### Finding the right pressure for a chosen mean nearest-neighbour distance in Y2ScAlN4 (P2/m)

At which pressure does the mean nearest-neighbour distance of Y2ScAlN4 (P2/m) reach 2.2589 Å, within 0.0020 Å? Calculations with SevenNet-l3i5 in SevenNet 0.13.0 can answer this. Runs were possible at a fixed set of settings only. These were 0, 2, 4 and 6 GPa.

We start at 4 GPa. The result is 2.2541 Å.

The current value is too low. Here the physics helps, since pressure usually brings the atoms closer together. The next setting is therefore 2 GPa. It gives 2.2627 Å.

No setting hits the target. 2 GPa and 4 GPa sit next to each other, and their results bracket 2.2589 Å. Both miss by more than the tolerance allows. 2 GPa comes closest, at 2.2627 Å. Drawing a straight line between them puts the target near 2.9 GPa.